Calculations with PBE+D3(BJ) in VASP 6.6.1 are run on 13 crystals that contain chlorine in turn. The aim is a mean nearest-neighbour distance of 2.1502 Å. The tolerance is 0.0200 Å. The following table lists the mean atomic mass of the candidates, which is already known.

```json
[
  {"candidate": "CuTe2Cl", "structure": "P2_1/c", "mean atomic mass (u)": 88.5},
  {"candidate": "Al2PCl", "structure": "Pmn2_1", "mean atomic mass (u)": 30.1},
  {"candidate": "Ru2Br5Cl", "structure": "Amm2", "mean atomic mass (u)": 79.6},
  {"candidate": "Hf2Br3Cl3", "structure": "Cm", "mean atomic mass (u)": 87.9},
  {"candidate": "Ag2PH2Cl", "structure": "Amm2", "mean atomic mass (u)": 47.4},
  {"candidate": "ZrTiN2Cl2", "structure": "Pmm2", "mean atomic mass (u)": 39.7},
  {"candidate": "NbWP2Cl2", "structure": "P-6m2", "mean atomic mass (u)": 68.3},
  {"candidate": "TiCdCl6", "structure": "C2", "mean atomic mass (u)": 46.6},
  {"candidate": "ZnCuAsCl", "structure": "Cm", "mean atomic mass (u)": 59.8},
  {"candidate": "BiCl3", "structure": "C2/m", "mean atomic mass (u)": 78.8},
  {"candidate": "Bi2BrClO2", "structure": "Imma", "mean atomic mass (u)": 94.2},
  {"candidate": "TaMoAs2Cl2", "structure": "Cm", "mean atomic mass (u)": 82.9},
  {"candidate": "CdGeCl2O2", "structure": "Pmm2", "mean atomic mass (u)": 48.0}
]
```

In earlier results for crystals that contain chlorine, the mean atomic mass and the mean nearest-neighbour distance mostly rise together. Candidates with a higher mean atomic mass are therefore expected to have a larger mean nearest-neighbour distance. This guides the choice. The first candidate is Bi2BrClO2. Its mean nearest-neighbour distance comes out as 2.5965 Å. The value is too high. CdGeCl2O2 is calculated next, because its mean atomic mass of 48.0 u is lower. The result is 2.1372 Å. This value, 2.1372 Å for CdGeCl2O2, lies within the tolerance. The search is complete after two runs.